This section determines the biaxial strain in the (001) plane at which ZrSi2 (Fddd) has an in-plane stress of -11.9 GPa, to within 1.0 GPa, using PBEsol calculations in VASP. Only a fixed set of settings could be run, namely -3, -1.5, +1.5 and +3 %.

The first run, at -1.5 %, gave -5.3 GPa.

The last result was too high, and because more stretching needs more tensile stress, the following run used -3 %. It returned -11.7 GPa. The result meets the target of -11.9 GPa within the tolerance, which ended the search after two runs.